### Finding the biaxial strain in the (100) plane that gives MnFe2 (Cmme) the wanted volume per atom

The task is to find the biaxial strain in the (100) plane that brings the volume per atom of MnFe2 (Cmme) to 10.81 Å³, within 0.01 Å³, using PBEsol in VASP. Our options for the calculation are 0, +0.8, +1.6 and +2.4 %. Any answer has to be one of these.

First we try 0 %, which gives 10.74 Å³.

So far the result is too low. We know that stretching a crystal usually gives it more volume. That points us to +0.8 %, which comes out at 10.81 Å³. Here the result is inside the tolerance, and the search is done after two runs.